Calculations with HSE06+D3, carried out in VASP 6.6.1, were used to determine the biaxial strain in the (11-20) plane at which the density of MoSe2 (P6_3/mmc) equals 6.61 g/cm³ within 0.04 g/cm³. Results exist for the settings -3, -1.5, 0, +1.5 and +3 % only. Intermediate settings were not computed.

The search begins at 0 %, where the result is 6.99 g/cm³. As stretching a crystal usually lowers its density, and the value obtained so far was too high, the search continued with +1.5 %. The result was 6.81 g/cm³. On a straight line through the last two results, the target lies at approximately +3.2 %. At +3 %, the closest available setting, the value is 6.63 g/cm³. With this result the target of 6.61 g/cm³ is met within the tolerance, and the search ends.